### GaSb3Te2Se4 (Cm): share of Se replaced by S required for a specified mean nearest-neighbour distance

Target: a mean nearest-neighbour distance of 2.75 Å for GaSb3Te2Se4 (Cm), within 0.01 Å. Setting varied: share of Se replaced by S. Each run is calculated with vdW-DF-C09 in SIESTA. The workflow accepts 0, 25, 50, 75 and 100 % as settings and no others.

Starting at 75 %, the run returns 2.71 Å.
The value is below the target, and the direction is not yet known. A second run is made at 25 %, giving 2.75 Å.
That lies within the tolerance, which ends the search.